Using PBEsol in the unnamed plane-wave code, we look for a crystal with a mean nearest-neighbour distance of 2.464 Å, within 0.040 Å, among 15 crystals of space group Imm2. The candidates are calculated one by one. Before starting, here is the mean atomic mass of every candidate:

| candidate | mean atomic mass (u) |
|---|---|
| ScGa2InSe6 | 77.3 |
| EuAlPtGe2 | 103.9 |
| CsRbO2 | 62.6 |
| Sc2GeTe3Se | 89.2 |
| TaNbVWO8 | 53.1 |
| Nb2CS | 57.5 |
| Al3In2As3P2 | 59.7 |
| ScGa2InS6 | 49.2 |
| Ag2Au6Sn | 168.5 |
| AuSi2P3 | 57.7 |
| ScGa2InO6 | 39.5 |
| Zn4BeTe2Se3 | 76.3 |
| NbVO4 | 34.6 |
| Cu2GeTe3 | 97.1 |
| NaLiC2 | 13.5 |

For crystals of space group Imm2, a higher mean atomic mass mostly goes with a larger mean nearest-neighbour distance, according to earlier results. This helps us decide which candidate to try. First we calculate NaLiC2 and obtain 1.819 Å. Since we are below the target, we move to a higher mean atomic mass and try Sc2GeTe3Se, with a mean atomic mass of 89.2 u. This gives 2.793 Å. Fitting a straight line through the last two results, the target lies near a mean atomic mass of 63.6 u. So we try CsRbO2, with a mean atomic mass of 62.6 u, and obtain 2.167 Å. From a linear estimate based on the last two runs, the target should lie at a mean atomic mass near 75.2 u. The closest candidate left is Zn4BeTe2Se3, with 76.3 u. Its result is 2.449 Å. This is within the tolerance, so this crystal is the one we were looking for.